Using PBEsol in the unnamed code, I search for the share of Te replaced by Se that gives AgInTe2 (P-4m2) a lattice parameter a of 4.43 Å, with a tolerance of 0.02 Å. Only the following settings can be used for a run: 0, 25, 50, 75 and 100 %.

The run at 75 % comes first and gives 4.29 Å. Too low so far. I need a second point to see the direction, and the run at 25 % gives 4.44 Å. That is within the tolerance, so the search stops here.